# Search for the biaxial strain in the (110) plane that gives Cs2YAgF6 (Fm-3m) the wanted band gap

Using GPAW 26.7.0 with HSE06@PBE, a series of runs for Cs2YAgF6 (Fm-3m) was made to locate the biaxial strain in the (110) plane that gives a band gap of 5.290 eV to within 0.004 eV. The geometries used here come from an earlier relaxation with PBE. Runs are restricted to 0, +1.5, +3 and +4.5 %.

The first run, at 0 %, gives 5.361 eV. At the outermost setting the value already exceeded the target, which leaves settings on one side only. Of these, +1.5 % is run next, with a result of 5.318 eV. From a straight line through the two most recent results, the target should be met at roughly +2.5 %. At +3 %, the nearest available setting, the result is 5.290 eV. The result meets the target of 5.290 eV within the tolerance, which ends the search.